Target: a density of 6.166 g/cm³ ± 0.005 g/cm³ for In2Te5 (I4/m). Runs with PBEsol in Quantum ESPRESSO 7.5 vary the strain along [001] under uniaxial stress until the target is met. Runs are possible only at 0, +0.75, +1.5 and +2.25 %.

We start at 0 % and get 6.231 g/cm³. Because stretching a crystal usually lowers its density, a value that is too high calls for a step toward +1.5 %. That run yields 6.168 g/cm³. The result is close enough to the target of 6.166 g/cm³. The search stops here.